# Searching among crystals of space group Cmcm for a crystal with a target maximum atomic spin moment

The maximum atomic spin moment is to be calculated with r2SCAN in the unnamed plane-wave code, one crystal at a time, until one of 9 crystals of space group Cmcm is found with a value of 4.3 μB, within 0.1 μB. The geometries come from a prior relaxation with PBEsol, a method other than the one used for the properties. The density of states near the Fermi level of each candidate is known from earlier calculations and is listed in the table below.

| candidate | DOS within 0.2 eV of the Fermi level (states/eV per atom) |
|---|---|
| SrMnTeO | 0.3 |
| SrCoTeO | 0.4 |
| CoCu3 | 0.6 |
| ThMnSe3 | 0.0 |
| ThCrSe3 | 0.4 |
| CsCuBrCl2 | 0.6 |
| SrFeTeO | 0.3 |
| FeCo2 | 0.9 |
| YMn2GeC | 0.4 |

The choice of candidates is guided by a trend seen in earlier results for crystals of space group Cmcm: where the density of states near the Fermi level is higher, the maximum atomic spin moment is mostly smaller.

Candidate 1 is ThCrSe3, giving 3.3 μB.

The result lies below the target, which points to a lower density of states near the Fermi level. The next candidate is SrMnTeO, with 0.3 states/eV per atom, and it gives 3.3 μB.

The value is too low, so the search turns to a lower density of states near the Fermi level: ThMnSe3, at 0.0 states/eV per atom, gives 4.3 μB.

This value satisfies the tolerance, and the search among the crystals stops with this one.